Protocol: the biaxial strain in the (001) plane needed for a target in-plane stress of Ge3Sn2Se5 (C2/m)

Using GPAW with PBEsol, I determine at which biaxial strain in the (001) plane the in-plane stress of Ge3Sn2Se5 (C2/m) is -1.14 GPa, to within 0.20 GPa. The protocol allows runs at -2, -1, +1 and +2 % and at no other settings.

I start at +2 %. The result is 2.21 GPa. So far the value is too high. It is known that more stretching needs more tensile stress. I therefore choose +1 % as the next setting and obtain 1.16 GPa.

Drawing a straight line through the last two runs puts the target at roughly -1.2 %. I take -1 %, the nearest available, and get -1.26 GPa. That meets the target of -1.14 GPa within the tolerance, and the search ends after three runs.